The aim was an in-plane stress of 11.2 GPa for ZrRu (CsCl type), within 1.0 GPa, by adjusting the biaxial strain in the (001) plane. All runs were r2SCAN calculations in the unnamed code. The set-up only allows runs at -3, -1.5, +1.5 and +3 %, so I can't check any intermediate values.

A first calculation at -1.5 % came out at -5.9 GPa. Because more stretching needs more tensile stress, a value that is too low tells you which side of the range to search. I therefore went to +3 % and got 11.1 GPa. That falls within the tolerance, so no further runs were needed.